### Search for the pressure that yields a target density in AlB2N3 (P-6m2)

This search addresses the pressure at which AlB2N3 (P-6m2) attains a density of 2.37 g/cm³ (tolerance 0.02 g/cm³), using GPAW 26.7.0 at the PBE+D3(BJ) level. No settings other than 0, 2, 4 and 6 GPa were available for the calculations.

The first run, at 4 GPa, gives 2.64 g/cm³.

The current value was too high. Given that pressure raises the density, a run at 0 GPa was carried out, and 2.38 g/cm³ was found.

With this value, the target of 2.37 g/cm³ is reached within the tolerance after two runs, and the search was stopped.